**Finding a chosen Debye temperature among crystals that contain magnesium**

Which of these 10 crystals that contain magnesium has a Debye temperature of 98.5 K, within 6.0 K? The Debye temperature is calculated with RPBE in SIESTA 5.4.2, one candidate at a time. For each candidate, the mean nearest-neighbour distance is known from earlier calculations:

| candidate | mean nearest-neighbour distance (Å) |
|---|---|
| Mg2Zn3Cd2Se7 (R3m) | 2.57 |
| Mg2TeS (R3m) | 2.60 |
| MgTe (wurtzite) | 2.85 |
| MgHgTeSe (R3m) | 2.72 |
| Mg2SeS (P-4m2) | 2.56 |
| MgZnCd2O4 (Pm) | 2.07 |
| MgCd3 (P-6m2) | 3.11 |
| MgPb3 (P-6m2) | 3.38 |
| Lu2Mg9Sc (P-3m1) | 3.24 |
| MgTe (zinc blende) | 2.86 |

As a guide, earlier results show that crystals that contain magnesium with a larger mean nearest-neighbour distance mostly have a lower Debye temperature.

First up is MgHgTeSe, with a result of 155.3 K. To bring the value down, a crystal with a larger mean nearest-neighbour distance is needed. MgCd3, with a mean nearest-neighbour distance of 3.11 Å, gives 152.0 K. That is too high, so the next candidate has a larger mean nearest-neighbour distance: MgPb3, with 3.38 Å. It gives 95.6 K. The result falls within the tolerance, so this crystal is the answer and no more candidates need checking.